The search looked for a formation energy of -0.6381 eV/atom, within 0.0800 eV/atom, among 14 crystals that contain cadmium. Each candidate was calculated in turn in SIESTA at the LDA level. Below, each candidate is listed with its mean nearest-neighbour distance, taken from earlier calculations.

| candidate | structure | mean nearest-neighbour distance (Å) |
|---|---|---|
| ZnCdTe2 | P-4m2 | 2.6788 |
| Cd5Se2S3 | R3m | 2.5295 |
| ZnAl3GaCdO8 | R3m | 1.9288 |
| Cd3Te2Se | Imm2 | 2.6714 |
| Mg4CdSe2S3 | R3m | 2.4729 |
| Cd2PbSeS2 | P3m1 | 2.5865 |
| CdGeSe | P3m1 | 2.7630 |
| MgCdSn2Se4 | P2/m | 2.8263 |
| Cd5TeSe2S2 | R3m | 2.5707 |
| Cd6Te4SeS | Cm | 2.6542 |
| BeCd2HgSe4 | Pmm2 | 2.4213 |
| BaCd2SbP | P3m1 | 2.7980 |
| Cd4SO3 | Pm-3m | 2.4098 |
| Sc2Cd3SnO8 | Cm | 2.0644 |

In earlier results for crystals that contain cadmium, those with a larger mean nearest-neighbour distance tended to have a higher formation energy. Candidates were chosen with this in mind. The first candidate was Cd6Te4SeS, whose formation energy came out as -0.3796 eV/atom. Too high. The search moved to a smaller mean nearest-neighbour distance and chose Cd2PbSeS2, at 2.5865 Å, which gave -0.5226 eV/atom. Taking a linear estimate through the two latest results, the target corresponded to a mean nearest-neighbour distance of about 2.5318 Å. Cd5Se2S3 came nearest with 2.5295 Å and gave -0.6247 eV/atom. As this crystal met the target of -0.6381 eV/atom, it was taken as the result of the search.